# The pressure at which Zr (hcp) reaches a chosen c-axis phonon-limited resistivity at 300 K

We look for the pressure that brings the c-axis phonon-limited resistivity at 300 K of Zr (hcp) to 36.27 μΩ cm, allowing a deviation of 0.04 μΩ cm. The runs are r2SCAN calculations carried out in the unnamed code. Calculations are available only at 0, 2, 4 and 6 GPa, so the answer has to be chosen from among these settings.

At 6 GPa, the first run gives a value of 36.16 μΩ cm. We started at one end of the available settings, and the value there is too low. Only the settings on the opposite side can help, so the next run uses 2 GPa and yields 36.95 μΩ cm.

The results at 2 GPa and 6 GPa lie on either side of the target. A run at 4 GPa, between these settings, gives 36.26 μΩ cm. Since this lies within the tolerance of the target value, we stop here, having made three runs in total.